## Which biaxial strain in the (001) plane gives Mn3Ga4Ni9 (P4/mmm) the wanted mean nearest-neighbour distance

At which biaxial strain in the (001) plane does Mn3Ga4Ni9 (P4/mmm) have a mean nearest-neighbour distance of 2.5185 Å, within 0.0004 Å? The calculations below, done with PET-OMat-S in UPET 0.3.1, answer this. The available settings for runs are -1.6, -0.8, 0, +0.8 and +1.6 %, and no others.

The first run, at +1.6 %, gives 2.5116 Å.

With the first run at the limit of the range giving a value that was too low, every remaining setting lies on one side of it. Next in line was +0.8 %, which gave 2.5144 Å.

A straight line through the last two runs reaches the target at about -0.37 %. The nearest available setting is 0 %, which gives 2.5169 Å.

The last two runs give a linear estimate of about -0.51 %. The next run is at -0.8 %, the nearest setting, and gives 2.5187 Å.

That is close enough to 2.5185 Å, so no further runs are needed.

Below is each run mentioned so far, in the sequence in which it was carried out.

| strain (%) | mean nearest-neighbour distance (Å) |
|---|---|
| 1.6 | 2.5116 |
| 0.8 | 2.5144 |
| 0 | 2.5169 |
| -0.8 | 2.5187 |